**Finding the shear strain between [100] and [010] that gives TiSi (Pnma) a chosen mean nearest-neighbour distance**

Using VASP 6.6.1 with revTPSS, we search for the shear strain between [100] and [010] at which TiSi (Pnma) reaches a mean nearest-neighbour distance of 2.4474 Å, within 0.0010 Å. Calculations are available only at the following settings: 0, +1.12, +2.25 and +3.38 %.

At 0 %, the first calculation gives 2.4668 Å. Since the first run already sat at one end of the range of settings and its value was too high, the remaining candidates all lie on one side of it. Of these, +1.12 % comes next, and it gives 2.4642 Å. The last step went the right way but not far enough, so the next run is at +2.25 %, further on. It gives 2.4556 Å. From a straight line through the two most recent results, the target lies at about +3.3 %. So the next run is at +3.38 %, the nearest available setting. It gives 2.4469 Å. With this, the target of 2.4474 Å is met within the tolerance, and the search is complete.